We look for the biaxial strain in the (001) plane at which Al7As4P3 (C2) has a density of 3.04 g/cm³, within 0.01 g/cm³. All runs use SevenNet-l3i5 in SevenNet 0.13.0. The available settings are limited to -2, -1, 0, +1 and +2 %.

The first run, at 0 %, gives 3.11 g/cm³. So far the result is too high, and stretching a crystal usually lowers its density. The search therefore moves to +2 %, giving 3.04 g/cm³. The result meets the target of 3.04 g/cm³ within tolerance, and the search is complete.